The question addressed here is which of 9 crystals of the CsCl type that contain iron reaches a Debye temperature of 548 K, allowing a deviation of 9 K. Candidates were calculated singly with PBEsol in VASP.

Earlier calculations provide the volume per atom for every candidate, as given in the following table.

| candidate | volume per atom (Å³) |
|---|---|
| TiFe | 12.351 |
| FeSn | 14.668 |
| FeCo | 10.964 |
| FeRh | 13.022 |
| FeRu | 12.375 |
| TaFe | 13.876 |
| AlFe | 11.526 |
| MnFe | 10.651 |
| VFe | 11.450 |

The selection is guided by earlier results for crystals of the CsCl type that contain iron: in these, a larger volume per atom mostly goes with a lower Debye temperature. Starting with AlFe, the result is 629 K. To lower the result, a candidate with a larger volume per atom is needed. FeRu, at 12.375 Å³, gives 457 K. Linear estimate from the last two points: target at a volume per atom of about 11.926 Å³. Closest remaining candidate: TiFe, at 12.351 Å³. Result: 550 K. Since the value is within the tolerance, this crystal is identified as the one sought, and no further candidates need to be examined.